Search over thickness of a film with (110) faces for a given mean nearest-neighbour distance of HfSiO4 (I4_1/amd)

For HfSiO4 (I4_1/amd), we look for the thickness of a film with (110) faces at which the mean nearest-neighbour distance equals 1.726 Å within a tolerance of 0.001 Å. The answer is found by running PET-OMat-S+D3(BJ) calculations in UPET 0.3.1 at several settings. The settings available for runs are 4.7, 7, 9.4 and 11.7 Å, and each run uses exactly one of them.

A first calculation at 11.7 Å returns 1.720 Å. The search began at one end of the settings, where the result turned out too low. Only one direction was left open after that, and the following run, at 9.4 Å, gave 1.721 Å. Moving in the same direction as before, since the previous step fell short, the next run at 7 Å yields 1.726 Å. This meets the target of 1.726 Å within the tolerance, and the search stopped after three runs in total.

All of the runs discussed so far are collected in the following table, in the order in which they were made.

```
thickness (Å),mean nearest-neighbour distance (Å)
11.7,1.720
9.4,1.721
7,1.726
```